The pressure at which TiNbIr2O8 (Cmmm) reaches the target density

At which pressure does the density of TiNbIr2O8 (Cmmm) reach 8.178 g/cm³, within 0.020 g/cm³? Calculations with PBE in VASP are used to find out. Calculations are available only at 0, 4, 8 and 12 GPa.

Run one is made at 0 GPa and gives 8.057 g/cm³.

The value so far is too low. Since pressure raises the density, the next setting is 8 GPa. It gives 8.312 g/cm³.

A straight line through the last two runs reaches the target at about 3.8 GPa. The nearest available setting is 4 GPa, which gives 8.188 g/cm³.

With the target at 8.178 g/cm³, the result falls within the tolerance. The search therefore stops.

Below, the same runs appear in tabular form, earliest first.

| pressure (GPa) | density (g/cm³) |
|---|---|
| 0 | 8.057 |
| 8 | 8.312 |
| 4 | 8.188 |